In this example we search 12 crystals of space group Im-3m for one with a maximum atomic spin moment of 4.6 μB, within 0.2 μB. Each candidate's maximum atomic spin moment is calculated in turn with PBE+U in VASP 6.6.1. From earlier calculations we already know the volume per atom of each candidate:

| candidate | volume per atom (Å³) |
|---|---|
| Sr4V3RuO12 | 12.02 |
| Na4MnCu3F12 | 13.27 |
| Gd4Co7Ge6 | 16.23 |
| Rb4Mn3ZnF12 | 15.68 |
| Eu6Ag16C | 22.53 |
| Eu3Al2Co6 | 17.05 |
| Cs4Fe3NiF12 | 16.04 |
| Mn3IrF12 | 16.00 |
| Mn3BiF12 | 16.97 |
| Eu4Rh6RuSi6 | 17.84 |
| Cs4Co3NiF12 | 15.60 |
| K4Fe3NiF12 | 14.38 |

Among crystals of space group Im-3m, a larger volume per atom has mostly gone with a larger maximum atomic spin moment in earlier results, and this helps us decide what to try next. We begin with Eu4Rh6RuSi6, which gives a maximum atomic spin moment of 6.6 μB. That is too high, so we pick a crystal with a smaller volume per atom: K4Fe3NiF12, whose volume per atom is 14.38 Å³. It gives 3.8 μB. If we draw a straight line through the last two results, the target falls at a volume per atom of roughly 15.37 Å³. The closest remaining candidate is Cs4Co3NiF12 (15.60 Å³), which gives 2.8 μB. Against the rule of thumb, Cs4Co3NiF12 takes us further from the target. This shows that volume per atom is not the only thing that matters, but we continue. Since the value is too low, we look for a larger volume per atom. Eu3Al2Co6 has 17.05 Å³, and its result is 6.8 μB. A linear estimate from the last two results suggests a volume per atom of about 16.25 Å³. Among those left, Gd4Co7Ge6 is nearest at 16.23 Å³. Its result is 6.9 μB. With Gd4Co7Ge6, we have moved away from the target despite the rule of thumb. The volume per atom alone does not decide the result, and we carry on searching. We are above the target, so we go to Rb4Mn3ZnF12, whose volume per atom is smaller at 15.68 Å³. This gives 4.7 μB. The result is near enough to 4.6 μB, and this crystal is the one we wanted.